Which of the crystals of space group R3m meets a target effective hole mass

Target: an effective hole mass of 0.8 mₑ, within 0.1 mₑ. Candidates: 13 crystals of space group R3m. Method: rev-vdW-DF2 in VASP 6.6.1, one calculation per candidate.

Earlier calculations already give the minimum direct gap of each candidate:

```
candidate   minimum direct gap (eV)
Al2SeS                         2.28
Zn3PbO4                        0.94
YbGePCl                        1.33
ScSnSbTe4                      0.49
BiSbTeSe2                      0.35
BiSbTe2Se                      0.31
Ga2SeS                         1.04
GaBAsP                         1.11
GaSe                           0.65
AgBiPCl                        1.27
BAsN2                          1.38
Bi4Te3O3                       0.63
ScBiSb2Te6                     0.45
```

Earlier results for crystals of space group R3m show that those with a larger minimum direct gap mostly have a larger effective hole mass, which helps guide the choice. First up is Bi4Te3O3, which gives 0.2 mₑ. Too low, so the next pick has a larger minimum direct gap. That is BAsN2, at 1.38 eV, and it comes out at 1.5 mₑ. A straight line through the last two results puts the target at a minimum direct gap of about 0.98 eV. Of the crystals left, Zn3PbO4 comes nearest, at 0.94 eV, and gives 0.6 mₑ. Joining the last two results with a straight line suggests a minimum direct gap near 1.04 eV. Among those left, Ga2SeS is nearest with 1.04 eV. It comes out at 0.3 mₑ. Against the rule of thumb, Ga2SeS took the result further from the target. Clearly minimum direct gap is not the whole story, and we continue. Since the value falls short, we turn to YbGePCl, with a larger minimum direct gap of 1.33 eV. The result is 0.8 mₑ. This crystal meets the target, so the search is done.